## Step by step: reaching a chosen transverse strain in Hf3Te2SeS3 (P31m) by changing the strain along [11-20] under uniaxial stress

At which strain along [11-20] under uniaxial stress does the transverse strain of Hf3Te2SeS3 (P31m) reach -0.16 %, within 0.04 %? We answer this with calculations using PBE+D3(BJ) in VASP. Runs are available at -2, -1, +1 and +2 % and at no other settings.

Starting at -2 %, the calculation returns 0.37 %. The value so far is too high. We know that a crystal that is stretched in one direction usually shrinks across it, so the next setting to try is +1 %. It gives -0.18 %.

This is within the tolerance of the target, so the search ends here after two runs. An interpolation between the runs puts the exact target of -0.16 % at about +0.89 %.